**The thickness of a hydrogen-capped film with (110) faces that gives C (diamond) a chosen electron affinity**

The task is to find a thickness of a hydrogen-capped film with (110) faces for C (diamond). At that thickness of a hydrogen-capped film with (110) faces, the electron affinity should be 0.821 eV, within 0.004 eV. Calculations with HSE06@PBE in GPAW answer this. These calculations used fixed structures. They had been relaxed earlier with r2SCAN. The settings at which a calculation may be performed are restricted to 3.8, 8.8, 13.8 and 18.9 Å.

The first result is 0.892 eV. It comes from the run at 3.8 Å. An end setting was tried first, and the value was too high. The remaining settings all lie on one side of it. Next comes 8.8 Å, which gives 0.822 eV. The target is 0.821 eV, and this is within the tolerance. We stop here.